Which of 11 crystals that contain strontium has an elastic constant C11 of 91 GPa, within 10 GPa? To answer this, the elastic constant C11 is calculated for one candidate at a time with PBEsol in the unnamed code.

Previous calculations give the formation energy for each of the candidates. These values are set out in the table that follows.

```
candidate    structure  formation energy (eV/atom)
Sr2Ti2P2OF2     I4/mmm                       -2.46
Sr6SiGeO2       P4/mmm                       -1.42
SrNiF6            R-3m                       -2.45
SrPt2Si         P6_222                       -0.97
SrTi2GeO6       P4/mmm                       -2.66
SrCu2S2         I4/mmm                       -0.96
SrPdGe3           I4mm                       -0.61
SrNiGe3           I4mm                       -0.53
Sr2ScNbO6       P4/mmm                       -3.15
SrMnF6           Fm-3m                       -2.99
SrCaTi2O6       P4/mmm                       -3.22
```

The choice is guided by earlier results for crystals that contain strontium: within that group, those with a higher formation energy mostly show a lower elastic constant C11.

For SrNiF6, the first candidate, the elastic constant C11 comes out at 76 GPa. That falls short, so the next candidate is SrTi2GeO6, with a lower formation energy of -2.66 eV/atom. The calculation gives 335 GPa. A linear estimate from the last two results places the target at a formation energy of about -2.46 eV/atom. The nearest remaining candidate is Sr2Ti2P2OF2, at -2.46 eV/atom, which yields 199 GPa. The search ends here without a result. By the rule applied and the data gathered, the formation energy of the wanted crystal ought to lie between -2.46 eV/atom and -2.45 eV/atom. No remaining candidate has a value in this window. The closest approach was 76 GPa, for SrNiF6.